Using PBE in GPAW 26.7.0, we look for the share of Cd replaced by Zn at which the transverse speed of sound of LiCdAs (half-Heusler) equals 2.635 km/s to within 0.030 km/s. Only the settings 25, 50, 75 and 100 % can be computed, and the search is restricted to these values.

The search begins at 25 %, with a result of 2.442 km/s. Because the first run already sat at the end of the range and came out too low, every remaining setting lies on one side of it. We therefore continued with 75 % and obtained 2.789 km/s. Following a straight line through the last two runs leads to roughly 53 %. The closest available setting, 50 %, yields 2.641 km/s. With this result inside the tolerance, the search is complete. It took three runs in total.